Searching crystals of space group Fmm2 that contain nitrogen for a chosen Young's modulus

The question here is which of 10 crystals of space group Fmm2 that contain nitrogen has a Young's modulus of 83.8 GPa, within 10.0 GPa. The Young's modulus is calculated one candidate at a time with PET-OMat-S in UPET 0.3.1. The table below lists the formation energy of each candidate, taken from earlier calculations.

```
candidate	formation energy (eV/atom)
TaV7N8	-1.212
In8AsN7	0.077
Cr2WMoN4	-0.434
Y2Sc4GaInN8	-1.333
TaW7N8	-0.340
Al2Ga2PN3	-0.685
Ga3InAs2N2	-0.067
GaIn3As2N2	0.031
Al2Ga2P3N	-0.535
Al2B2P3N	-0.322
```

For crystals of space group Fmm2 that contain nitrogen, previous calculations suggest that a higher formation energy usually goes together with a smaller value of the Young's modulus. The search made use of this trend.

For the first candidate, Al2Ga2PN3, the calculated Young's modulus is 210.3 GPa.

This is too high, so the next candidate has a higher formation energy: Al2B2P3N, with -0.322 eV/atom. It gives 205.5 GPa.

The result lies above the target, so GaIn3As2N2 is tried next, as its formation energy is higher (0.031 eV/atom). It gives 86.9 GPa.

The search is complete: GaIn3As2N2 gives 86.9 GPa, after three runs in total.